For ZnHgSe2 (P3m1), we ask which biaxial strain in the (0001) plane gives a mean nearest-neighbour distance of 2.5643 Å, with a tolerance of 0.0006 Å, and answer it with SevenNet-0 runs in SevenNet 0.13.0. Runs can be performed at -0.8, 0, +0.8 and +1.6 %, but not at any intermediate setting.

Our first run is at 0 % and gives 2.5684 Å. The result so far is too high. Since stretching a crystal usually moves its atoms apart, we move to -0.8 %, which gives 2.5640 Å. The result falls within the tolerance, and no further runs are needed.